Calculations with VASP at the PBE level were carried out candidate by candidate to find which of 14 crystals that contain magnesium has a formation energy of −1.2245 eV/atom within 0.1000 eV/atom.

Table entries below give the volume per atom of each candidate as known from earlier calculations.

```
candidate          volume per atom (Å³)
Mg3ZnO4 (Cmmm)                     9.74
Sm11Mg9Fe4 (Cmmm)                 25.67
Tm2MgFe2 (P4/mbm)                 20.27
MgMnSeO (Cm)                      15.35
CaMgHN (I4_1md)                   13.60
MgH2SeO5 (C2/c)                   11.25
Ba2MgTeO6 (Fm-3m)                 13.83
MgSiN2 (Ima2)                     11.98
MgTi2MnO6 (R3)                    10.72
Mg5Al3 (Amm2)                     20.09
Mg3Mn18Sn7 (R3)                   15.67
SrCaMg2H8 (P-3m1)                 16.71
LiMg2Pt (Heusler)                 16.57
Na2MgSi2O6 (R-3)                  12.33
```

Among crystals that contain magnesium, a larger volume per atom has mostly gone with a higher formation energy in earlier results, and the choice of candidates is guided by this. A first calculation for CaMgHN gives −0.6094 eV/atom. The value lies above the target, and the next candidate, MgH2SeO5, has a smaller volume per atom of 11.25 Å³. It yields −1.3241 eV/atom. With this result, the search has found the crystal it was looking for, after two runs.